### On the strain along [11-20] under uniaxial stress required for a given density in LaOs3Si2 (P6/mmm)

At which strain along [11-20] under uniaxial stress does the density of LaOs3Si2 (P6/mmm) reach 12.68 g/cm³, within 0.01 g/cm³? This was determined by PBEsol calculations in VASP. Runs can be carried out at -1, 0, +1 and +2 % and at no other settings.

A first calculation at 0 % gives a value of 12.75 g/cm³. So far the value is too high. It is known that stretching a crystal usually lowers its density. The search therefore continues with +2 %, and the result is 12.68 g/cm³. This result is close enough to the target, within the stated tolerance, and the search ends at this point.